This entry determines the biaxial strain in its plane at which Ca2CuBr2O2 (single layer) attains a film height of 5.92 Å, within a tolerance of 0.01 Å. The calculations use PBEsol and were run in the unnamed code. The available settings are restricted to 0, +0.8, +1.6 and +2.4 %, and no intermediate values can be computed.

Starting at 0 %, one obtains 5.96 Å. The next run uses +1.6 % and gives 5.88 Å. It was chosen because the first run, at a setting at one end of the range, had given a value that was too high, which left only settings on one side. According to a straight line through the last two points, the target lies at about +0.80 %. Of the available settings, +0.8 % is nearest. It yields 5.92 Å. The deviation from the target is within the tolerance, and the search ends here.